This report tracks a search: we vary the biaxial strain in the (100) plane for GaInSe2 (I4/mcm) until its mean nearest-neighbour distance reaches 2.626 Å within 0.003 Å, calculating with rVV10 in VASP. We restrict the search to -4.5, -3, -1.5 and 0 %, since the setup allows runs at these settings only.

The first run, at 0 %, gives 2.677 Å. The current value is too high, and stretching a crystal usually moves its atoms apart. The next run therefore uses −3 % and returns 2.642 Å. By a linear estimate, the target lies at about −4.4 %. The run at −4.5 %, the nearest available setting, gives 2.625 Å. The value is close enough to 2.626 Å, so no further runs follow.